Choice of pressure for a target band gap of SnS2 (P6_3mc)

For SnS2 (P6_3mc), the pressure giving a band gap of 0.46 eV (within 0.03 eV) is determined by rev-vdW-DF2 calculations in VASP 6.6.1. Calculations are available only at 0, 2, 4, 6 and 8 GPa.

A first run at 0 GPa gives 1.01 eV. With the value of the first run too high at the extreme setting, the search can proceed in one direction only. It continues with 2 GPa, giving 0.77 eV. Fitting a straight line to the last two runs puts the target near 4.6 GPa. At 4 GPa, the nearest available setting, the result is 0.62 eV. By linear estimate from the last two runs, the target lies at about 6.1 GPa. The run at 6 GPa, the nearest setting available, gives 0.53 eV. A straight line through the last two runs reaches the target at about 7.6 GPa. The nearest available setting, 8 GPa, gives 0.45 eV. The result is within tolerance, which ends the search after five runs.